There are 11 crystals that contain gallium to choose from. The target is a minimum direct gap of 3.37 eV, with a tolerance of 0.04 eV. The candidates are calculated one after another with PBE+D3 in CP2K. Before these calculations, all structures were relaxed with PBE+D3(BJ). The mean atomic mass is already known for every candidate. It is listed in the table below.

```
candidate    structure  mean atomic mass (u)
GaIn3TeSe3          Cm                    97
GaInSe2            R3m                    86
GaInS2           P-3m1                    62
Ga8Te3Se3S2         Cm                    78
Ga3InSe4            Cm                    80
Ca3Ga2Cl2O5     I4/mmm                    34
GaSe             P-6m2                    74
GaIn3Se4            Pm                    91
Ga2SeS             R3m                    63
GaAgBr4           C2/m                    83
GaIn3Se4          P3m1                    91
```

The choice of candidate follows earlier results. For crystals that contain gallium, the minimum direct gap mostly falls as the mean atomic mass rises.

The search begins with Ga8Te3Se3S2. Its minimum direct gap is 0.59 eV. The result falls short of the target. The next crystal needs a lower mean atomic mass. Ca3Ga2Cl2O5 fits this with 34 u. Its result is 3.35 eV. The result lies within the tolerance. This crystal is the answer, found after two runs.